The mean nearest-neighbour distance of VSi2 (Fddd) was calculated with VASP at the AM05 level for several values of the biaxial strain in the (100) plane, until a value of 2.446 Å was reached within 0.001 Å. The search is limited to the values -1.5, -1, -0.5 and 0 %, at which calculations can be performed.

The first calculation, performed at 0 %, yielded 2.454 Å. The value obtained so far was too high. Since stretching a crystal usually moves its atoms apart, the search moved to −0.5 %, which gave 2.446 Å. This result agrees with the target within the tolerance, so that no further runs were required.